## A worked example: screening crystals that contain oxygen by band gap

Here we search among 12 crystals that contain oxygen for a band gap of 2.48 eV. A result within 0.20 eV counts as a match. We calculate the candidates one after another with PBE+D3(BJ) in the unnamed plane-wave code. The table below lists the volume per atom of each candidate, known from earlier calculations.

\begin{tabular}{lr}
\hline
candidate & volume per atom (Å³) \\
\hline
KSrHfNbO6 (F-43m) & 13.47 \\
CuO (P4\_2/mmc) & 10.89 \\
Zn2H10C8O11 (P1) & 10.02 \\
TiO2 (rutile) & 10.45 \\
H4CO (P2\_12\_12\_1) & 8.37 \\
Li2O (antifluorite) & 7.72 \\
SnO (litharge) & 17.50 \\
BaTiO3 (Amm2) & 12.97 \\
Rb2O (P-3m1) & 29.69 \\
CoO (wurtzite) & 11.20 \\
HfO2 (P2\_1/m) & 11.67 \\
H2C2O (P2\_1) & 10.54 \\
\hline
\end{tabular}

Among crystals that contain oxygen, a larger volume per atom mostly goes together with a smaller band gap, as earlier results show. This gives us a useful hint for choosing the next candidate.

To begin, we calculate SnO and obtain a band gap of 0.00 eV.

Too low, so next comes TiO2 with a smaller volume per atom of 10.45 Å³, giving 1.87 eV.

A linear estimate from the last two results suggests a volume per atom of about 8.15 Å³. Among the crystals still left, H4CO is nearest, at 8.37 Å³. Its result is 5.61 eV.

A straight line through the last two results puts the target at a volume per atom of about 10.11 Å³. Of the candidates left, Zn2H10C8O11 comes nearest, with 10.02 Å³, and it gives 2.56 eV.

We can stop here: this crystal meets the target of 2.48 eV.